# Finding the share of Se replaced by S at which BeSe (zinc blende) has a desired volume per atom

The aim was to find the share of Se replaced by S at which BeSe (zinc blende) attained a volume per atom of 16.870 Å³ within 0.100 Å³. Calculations were performed with PBEsol in Quantum ESPRESSO. Only the settings 0, 25, 50, 75 and 100 % were available for the calculations.

The starting point was 50 %, with a result of 15.465 Å³. The value so far was too low, so a second calculation was performed at 100 % to determine the direction. This gave 14.142 Å³. The result moved further from the target, and the search turned to the other side, at 0 %, which gave 16.866 Å³. The result was accordingly accepted as matching the target of 16.870 Å³, and the search was stopped.